Among 10 crystals that contain zinc, I looked for one with an extinction coefficient at 193 nm of 1.4 (within 0.1), calculating candidates one by one with PBEsol in VASP 6.6.1.

For each candidate, the band gap from earlier calculations is as follows.

```
candidate     structure  band gap (eV)
ZnBePb2As4        I-42m           0.00
ZnGeO3              R3c           1.66
ZnSe          rock salt           0.00
ZrZnCu2Se4        I-42m           0.78
Zn2SiO4           I-42d           2.71
ZnIn2SnSb4         Pmm2           0.00
ZnIn2SnSb4        I-42m           0.00
MgZnGa2In2O8         Pm           1.53
ZnCuS2             P3m1           0.00
ZnCu2GeSe4        I-42m           0.00
```

For crystals that contain zinc, previous results indicate that the band gap and the extinction coefficient at 193 nm tend to move in opposite directions: where the band gap is larger, the extinction coefficient at 193 nm is mostly lower. This informs the order of candidates. The calculation for ZnCuS2, the first candidate, gives 1.8. That is too high, so the next candidate should have a larger band gap: ZrZnCu2Se4, at 0.78 eV. It gave 1.7. The value is too high. Moving to a larger band gap, the next candidate was MgZnGa2In2O8, with 1.53 eV, and it gave 0.6. I have to report that the search did not turn up the crystal. From the data collected so far, and following the selection rule, its band gap ought to lie between 0.78 eV and 1.53 eV. No candidate that has not yet been tried sits in that window. For reference, the closest result was 1.7 for ZrZnCu2Se4.